Among 14 crystals that contain lithium, we seek one with a bulk modulus of 69.6 GPa within 4.0 GPa. The bulk modulus is calculated for one candidate at a time with SevenNet-l3i5 in SevenNet 0.13.0. The formation energy of each candidate, known from earlier calculations, is listed below.

| candidate | structure | formation energy (eV/atom) |
|---|---|---|
| Li4NbZn3O8 | R-3m | −1.796 |
| Li2TaNbO6 | R3 | −2.591 |
| LiNi2Si | P6_3/mmc | −0.413 |
| LiGaSe2 | Ima2 | −0.851 |
| LiPd | R-3m | −0.438 |
| LiAlFe4Se8 | F-43m | −0.395 |
| Li3Mg2In2Ni | P-4m2 | −0.244 |
| Na3LiB4O8 | P1 | −2.268 |
| LiBiO2 | P6_3/mmc | −1.336 |
| Li4ZrS3O | Cmc2_1 | −1.602 |
| NaLiTi4O6 | P-3m1 | −2.502 |
| LiMg | CsCl type | −0.056 |
| LiInO | P4/mmm | −1.129 |
| Li2Zn2GaSb | Pm | −0.276 |

Within crystals that contain lithium, a higher formation energy has mostly been found together with a lower bulk modulus in previous results, and this observation informs which candidate is examined next.

The first candidate is LiPd, with a calculated bulk modulus of 80.0 GPa. With the result too high, Li3Mg2In2Ni is selected for its higher formation energy (−0.244 eV/atom). Its calculated value is 41.4 GPa. From a straight line through the last two results, a formation energy of about −0.386 eV/atom is expected to meet the target. The remaining candidate nearest to this is LiAlFe4Se8, at −0.395 eV/atom, giving 71.5 GPa. The target is reached by LiAlFe4Se8, which gives 71.5 GPa, after three runs in total.